## A search over pressure for a target minimum direct gap of LiNbO3 (R-3c)

The question here is which pressure gives LiNbO3 (R-3c) a minimum direct gap of 4.80 eV, within 0.01 eV. We calculate the minimum direct gap with HSE06@PBE, using GPAW. The crystal structures come from an earlier relaxation with PBEsol. Our runs are limited to the settings 0, 4, 8 and 16 GPa.

We start at 0 GPa and obtain 4.61 eV. I start at one end of the range, and the result falls short. This leaves settings on one side only. With 4 GPa, the value becomes 4.66 eV. A linear estimate from the last two points puts the target at about 15.2 GPa. The closest setting available is 16 GPa, and it yields 4.80 eV. The search stops here, with three runs in total, because this value matches 4.80 eV closely enough.